A screen of aluminium vacancies for a chosen defect formation energy

The task was to find a crystal with a defect formation energy of 7.5 eV, within 0.3 eV, among 10 aluminium vacancies. Calculations used PBEsol in the unnamed code, one crystal after another.

Each candidate had an outward shift of the neighbours from previous calculations. These values are listed below.

```
candidate  crystal structure                                                            defect  mean outward shift of neighbours (Å)
AlBSbAs                   P1                        Al vacancy (site 3 of 4), cell of 47 atoms                                 -0.33
Al2GaInN4                 Cm                        Al vacancy (site 4 of 4), cell of 31 atoms                                  0.30
AlCo                    C2/m                                      Al vacancy, cell of 35 atoms                                 -0.03
Al5Ni3                  C2/m              Al vacancy (next to 6 Al and 6 Ni), cell of 31 atoms                                  0.00
NbAl6W                P4/mmm         Al vacancy (next to 8 Al, 2 Nb and 2 W), cell of 31 atoms                                 -0.06
ScAlN2                  C2/m                        Al vacancy (site 2 of 2), cell of 23 atoms                                  0.15
Al2In3As5                R3m                        Al vacancy (site 2 of 2), cell of 39 atoms                                 -0.55
TiTaAl2               P4/mmm                                      Al vacancy, cell of 31 atoms                                 -0.02
Nb6AlGa                 Pm-3                                      Al vacancy, cell of 31 atoms                                  0.00
Al3CoRhRu               Amm2  Al vacancy (next to 6 Al, 2 Co, 2 Rh and 4 Ru), cell of 23 atoms                                 -0.02
```

Earlier results for aluminium vacancies showed a pattern. Those with a larger outward shift of the neighbours mostly had a higher defect formation energy. This guided the choice.

1. The Al vacancy in TiTaAl2 was calculated first. The defect formation energy was 3.0 eV.
2. That was too low. So a crystal with a larger outward shift of the neighbours came next: the Al vacancy in Al2GaInN4, with 0.30 Å. It gave 9.1 eV.
3. A linear estimate placed the target at an outward shift of the neighbours of about 0.22 Å. Among the remaining crystals, the Al vacancy in ScAlN2 was closest at 0.15 Å. It came out at 7.7 eV.

This crystal met the target of 7.5 eV. The search ended.